### Determination of the strain along [100] under uniaxial stress at which Y3Sc4GaN8 (Pmmm) attains a target uniaxial stress

The aim was to find the strain along [100] under uniaxial stress at which the uniaxial stress of Y3Sc4GaN8 (Pmmm) reached -6.61 GPa within 0.60 GPa. This was determined from PET-MAD-S 1.6 calculations in UPET 0.3.1. The grid of settings comprised -2, -1, +1 and +2 % only.

The first run, at +2 %, gave 5.91 GPa. The run so far had given a value that was too high. The next setting, +1 %, was taken on the side indicated because more stretching needs more tensile stress. It yielded 3.04 GPa. The straight line through the previous two runs crossed the target at about -2.4 %. At -2 %, the setting nearest to this, the value was -6.59 GPa. This was within the tolerance, and the search ended.